Locating the biaxial strain in the (11-20) plane that yields a desired density of states near the Fermi level for Ir (hcp)

The aim is a density of states near the Fermi level of 1.18 states/eV per atom (tolerance 0.01 states/eV per atom) for Ir (hcp), to be reached by varying the biaxial strain in the (11-20) plane. Calculations use r2SCAN in VASP. The accessible settings are restricted to 0, +1.2, +2.4 and +3.6 %.

A first calculation at 0 % returns 1.16 states/eV per atom.

The opening run at the edge of the range produced a value that is too low. With one side excluded, the search continues at +1.2 %, which yields 1.18 states/eV per atom.

This value falls inside the tolerance, which concludes the search.